Among 13 crystals that contain aluminium, one with a band gap of 0.562 eV (tolerance 0.100 eV) is sought. Each candidate is calculated separately, PBEsol+D3(BJ) in Quantum ESPRESSO. The calculations used structures previously relaxed with PBE.

Each candidate's mean atomic mass is known in advance, as follows:

```
candidate   structure  mean atomic mass (u)
AlIn3O6            R3                  46.7
AlGa2Sb3         Imm2                  88.6
AlGaIn6N8          Pm                  56.1
SrAl2Cu2O6     I4/mcm                  33.2
AlSb2As3        I-4m2                  82.5
Al5AsP4           R3m                  33.4
Al2O3            R-3c                  20.4
MgAlInO4          R3m                  32.9
AlGa2InSb4         Pm                  96.0
Al2AsP             Cm                  40.0
GaAlSb2        Pmn2_1                  85.1
AlBAs2          P-4m2                  46.9
AlGa2As3         Imm2                  65.2
```

In earlier results for crystals that contain aluminium, mean atomic mass and band gap mostly move in opposite directions: a higher mean atomic mass goes with a smaller band gap. The next candidate is chosen on that basis.

AlGaIn6N8 is calculated first and gives 0.000 eV. Too low, so a crystal with a lower mean atomic mass is next: AlBAs2 (mean atomic mass 46.9 u). It gives 0.577 eV. Result for AlBAs2: 0.577 eV, which meets the target.